Matching a desired longitudinal speed of sound within a set of crystals of four elements

The question here is which of 12 crystals of four elements has a longitudinal speed of sound of 3.176 km/s, to within 0.100 km/s. I calculated the longitudinal speed of sound of the candidates one after another with r2SCAN, using the unnamed plane-wave code.

Earlier calculations provide the volume per atom for each of the candidates. These values are collected in the table below.

\begin{tabular}{lrr}
\hline
candidate & structure & volume per atom (Å³) \\
\hline
Ga2CuAgSe4 & I-4 & 23.316 \\
MgZnCdO3 & P3m1 & 13.172 \\
In2CuBiSe2 & I-4m2 & 28.852 \\
Th2BrN2Cl & P2\_1/m & 20.570 \\
LaSc2S4I & P4/mmm & 30.777 \\
TiAlIrRu & P4mm & 13.975 \\
RbSn2AsBr2 & P-6m2 & 32.379 \\
Zn2CdHgS4 & P3m1 & 22.520 \\
Li2NbBiO6 & R-3 & 11.172 \\
FeCoRuGe & F-43m & 12.521 \\
Ga2In2AsP3 & Cmm2 & 23.522 \\
AlGaIn2O6 & Pm & 11.183 \\
\hline
\end{tabular}

Among crystals of four elements, a larger volume per atom has in earlier calculations mostly gone together with a lower longitudinal speed of sound, and I relied on this to choose the next candidate. My first calculation was for Zn2CdHgS4, giving 4.272 km/s. Since the result is above the target, the next candidate was In2CuBiSe2, with a larger volume per atom of 28.852 Å³. This gave 3.401 km/s. A linear estimate from the last two results places the target near a volume per atom of 30.488 Å³. The nearest remaining candidate is LaSc2S4I, with 30.777 Å³, which gave 4.800 km/s. The calculation for LaSc2S4I departs from the rule of thumb, moving away from the target. Other factors besides the volume per atom evidently play a role. I proceeded with the search. With the result too high, I selected RbSn2AsBr2, which has a larger volume per atom of 32.379 Å³. It yielded 3.119 km/s. This crystal is therefore the one I was looking for.